## Search over biaxial strain in the (001) plane for a target maximum zone-centre phonon frequency without LO shift of SiC (zinc blende)

Task: find the biaxial strain in the (001) plane at which SiC (zinc blende) has a maximum zone-centre phonon frequency without LO shift of 796.52 cm⁻¹ (tolerance 2.00 cm⁻¹). Calculations are run with PBE in CP2K. Only the settings -3, -2, -1 and 0 % are available for calculation.

The first run is made at 0 %. Result: 782.56 cm⁻¹. -1 % was chosen next, because the first run, made at one end of the range, had given a value that was too low and left settings on only one side. It gave 796.45 cm⁻¹. This is within the tolerance, and the search ends.